Search over isotropic strain for a wanted shortest interatomic distance of BiVO4 (I4_1/a)

What isotropic strain brings the shortest interatomic distance of BiVO4 (I4_1/a) to 1.731 Å, within 0.001 Å? This was settled by calculations with r2SCAN, using the unnamed code. The settings at which runs are possible are limited to 0, +1.48, +5.16 and +5.34 %.

At 0 %, the first run gave 1.723 Å. The run so far gave a value that is too low, and stretching the lattice lengthens the bonds. This points towards +5.16 %, which was run next and gave 1.749 Å.

A straight line through the last two results gives about +1.59 % for the target. The nearest available setting is +1.48 %, which gave 1.731 Å. This agrees with the target of 1.731 Å within the tolerance. In total, three runs were made.